We look for the biaxial strain in the (001) plane at which RuO2 (rutile) has a density of 7.45 g/cm³, within 0.01 g/cm³, and run PBEsol calculations in VASP to find it. The data set contains runs at -3, -2, -1 and 0 % only.

Starting at -2 %, the calculation gives 7.35 g/cm³.

The value so far is too low. Since stretching a crystal usually lowers its density, the search moves to -3 %, which gives 7.45 g/cm³.

The target, 7.45 g/cm³, is reached within the tolerance, and the search stops.